# Finding the biaxial strain in the (001) plane at which AlAs (zinc blende) reaches a target mean nearest-neighbour distance

For AlAs (zinc blende), the biaxial strain in the (001) plane giving a mean nearest-neighbour distance of 2.465 Å within 0.001 Å is located with PBEsol calculations in Quantum ESPRESSO 7.5. Runs exist for 0, +0.75, +1.5 and +2.25 % and for no other setting.

A first run at +1.5 % gives 2.472 Å. The value so far is too high. Since stretching a crystal usually moves its atoms apart, the next setting is +0.75 %, which gives 2.465 Å. The target of 2.465 Å is thus met within tolerance, after two runs.